This section identifies which of 8 crystals of space group R3m reaches an effective electron mass of 0.14 mₑ to within 0.01 mₑ. Each candidate is calculated in turn with r2SCAN+D4 in VASP 6.6.1. The calculations start from structures previously relaxed with PBE+D3(BJ). The following table lists the minimum direct gap of the candidates, taken from earlier calculations.

```
candidate,minimum direct gap (eV)
InSbSe3,0.607
LuAgH2F2,3.046
BiSbTe2S,0.685
GaInS2,1.380
Al4TeSe2S,1.910
InBi3Se3S3,0.742
BiSbTeSe2,0.569
InSb3Se3S3,0.354
```

For crystals of space group R3m, earlier results indicate that the effective electron mass is mostly larger where the minimum direct gap is larger. This trend guides the search. We start with GaInS2, which gives 0.19 mₑ. Since the result exceeds the target, the next candidate has a smaller minimum direct gap. This is InBi3Se3S3 (0.742 eV), which gives 0.19 mₑ. To lower the result, we select BiSbTeSe2, with a smaller minimum direct gap of 0.569 eV. Its value is 0.14 mₑ. The search is thus complete after three runs, with this crystal as the result.